At which biaxial strain in its plane does the band gap of SnS (single layer) come to 1.235 eV, within 0.004 eV? Calculations with PBEsol in GPAW answer this. Runs are possible at -0.75, 0, +0.75 and +1.5 % only.

The search begins at -0.75 %, which yields 1.205 eV. The opening run takes the outermost setting and falls short of the target. No setting lies further out, so the next candidate is +0.75 %. It gives 1.280 eV. By a linear estimate from the last two runs, the target lies at about -0.15 %. At the nearest setting, 0 %, the result is 1.235 eV. With this result inside the tolerance, the search concludes after three runs.